Target: a bulk modulus of 87 GPa, within 4 GPa. Candidates: 11 crystals that contain cadmium. Method: MACE-MPA-0 in MACE, one candidate per run. Earlier calculations provide these formation energies for the candidates:

```
candidate     structure  formation energy (eV/atom)
BeCdSnPbAs4         I-4                     -0.0608
MgCd4Te5           Imm2                     -0.5704
Li2Ga2CdSn          R3m                     -0.1811
BeCd3Se2S2         P3m1                     -0.6068
CaZnCd2O4          P3m1                     -1.6709
CdCuO2           P4/mmm                     -0.8309
Mg2Cd2SiGeO8       Imm2                     -2.1334
Ti3Cd2Ni3Si        Amm2                     -0.3089
SrCd2Sb2          P-3m1                     -0.5210
Ti3Cd2O8           R-3m                     -2.5172
Cd4Te2SeS          C2/m                     -0.3789
```

The choice draws on earlier results for crystals that contain cadmium: there, a higher formation energy usually comes with a lower bulk modulus.

For Ti3Cd2O8, the first candidate, the bulk modulus comes out as 135 GPa. Too high, so the search moves to a higher formation energy and takes CaZnCd2O4 (-1.6709 eV/atom), which yields 89 GPa. The search ends here. This crystal meets the target of 87 GPa.